We have 11 crystals of space group P3m1 and want one with a band gap of 0.992 eV, within 0.080 eV. The band gap is calculated for one candidate at a time, with HSE06 using VASP. The crystal structures were relaxed beforehand with PBE+D3(BJ), a different method from the one used for these values.

For each candidate we already know the mean atomic mass, as the following table shows.

| candidate | mean atomic mass (u) |
|---|---|
| Be2SbI | 66.7 |
| Be2AsI | 55.0 |
| HfTeSe | 128.4 |
| PtSn2Se2S4 | 79.9 |
| Pt2TeSe2S | 118.0 |
| GaInTeSe | 97.8 |
| Mo3SnSe3S5 | 67.0 |
| GePbCO | 77.0 |
| Bi2SbS3 | 106.0 |
| Be2PI | 44.0 |
| W2TeS3 | 98.6 |

Among crystals of space group P3m1, earlier results show a general pattern: where the mean atomic mass is higher, the band gap is mostly smaller. This helps guide the search.

The search starts with Bi2SbS3, which gives 0.000 eV. Below the target: a lower mean atomic mass is needed, and Mo3SnSe3S5, at 67.0 u, gives 0.480 eV. As the value falls short of the target, a crystal with a lower mean atomic mass is chosen next. This is Be2AsI, at 55.0 u, and the result is 1.992 eV. Joining the last two results with a straight line points to a mean atomic mass near 62.9 u. The closest remaining candidate is Be2SbI, at 66.7 u, which yields 0.970 eV. With this result the search ends: this crystal is the one that was looked for.